# Volume per atom of GeC (wurtzite) and the biaxial strain in the (0001) plane required for a given value

At what biaxial strain in the (0001) plane does the volume per atom of GeC (wurtzite) reach 11.15 Å³, within 0.02 Å³? Calculations with LDA in Quantum ESPRESSO are used to answer this. The available runs are limited to the settings -2.25, -1.5, -0.75 and 0 %.

Starting at 0 %, one obtains 11.61 Å³. The value so far is too high. Since stretching a crystal usually gives it more volume, the next setting is −0.75 %, which gives 11.46 Å³. Drawing a straight line through the two latest results gives roughly −2.30 %. The run is made at −2.25 %, the nearest available, and returns 11.15 Å³. The result meets the target within the tolerance, and the search stops here, after three runs.